I search for the pressure that gives AlB3N4 (Imm2) a band gap of 1.78 eV (tolerance 0.05 eV), calculating with PBEsol+D3(BJ) in SIESTA. The structures were relaxed beforehand with PBE+D3(BJ), not with the method used here. Runs are possible at 0, 1.5, 3 and 6 GPa only, so I have to work with those points.

Starting point: 0 GPa, giving 2.27 eV.

With the first run at an end of the range and its value too high, only settings on one side remain. I tried 1.5 GPa and got 2.06 eV.

Taking the last two points as a straight line puts the target at roughly 3.5 GPa, so I go to 3 GPa, the nearest setting. It gives 1.89 eV.

Still short of the target in the same direction, so next is 6 GPa. Result: 1.62 eV.

No setting reaches 1.78 eV within the tolerance. The neighbouring settings 3 GPa and 6 GPa give results on either side of it, but neither is close enough. The closest is 3 GPa, at 1.89 eV. A straight line between the two results reaches 1.78 eV at about 4.2 GPa.